## Search for the pressure that gives TiH2 (fluorite) a target volume per atom

At which pressure does TiH2 (fluorite) have a volume per atom of 7.22 Å³? A deviation of up to 0.01 Å³ is accepted. The search uses BLYP calculations run in Quantum ESPRESSO 7.5. Calculations can be performed at 0, 1.5, 3 and 4.5 GPa and at no other setting.

The search starts at 0 GPa. The result is 7.46 Å³. The current value is too high. It is known that pressure lowers the volume per atom. The next setting is chosen on that basis. The run uses 3 GPa. It gives 7.30 Å³.

Drawing a straight line through the last two runs puts the target at about 4.5 GPa. The run is made at 4.5 GPa, as close as possible. It gives 7.22 Å³. The tolerance is met. The search concludes with three runs in total.

The following table gives every run described so far. The rows follow the order in which the runs were made.

| pressure (GPa) | volume per atom (Å³) |
|---|---|
| 0 | 7.46 |
| 3 | 7.30 |
| 4.5 | 7.22 |